At which strain along [0001] under uniaxial stress does the density of InN (wurtzite) reach 6.589 g/cm³, within 0.010 g/cm³? Calculations with vdW-DF-cx in SIESTA 5.4.2 answer this. Results can be obtained at -1.5, 0, +1.5 and +3 % only.

At 0 %, the first calculation gives 6.656 g/cm³.

So far the value is too high. It is known that stretching a crystal usually lowers its density. This points to +3 % as the next setting. The result is 6.561 g/cm³.

By a straight line through the last two results, the target lies at about +2.1 %. The nearest setting available is +1.5 %. There the result is 6.609 g/cm³.

No setting meets the target. The target 6.589 g/cm³ falls between the results for +1.5 % and +3 %, which are neighbours. Both miss the tolerance. The nearer one is +1.5 %, at 6.609 g/cm³. Linear interpolation gives about +2.1 %.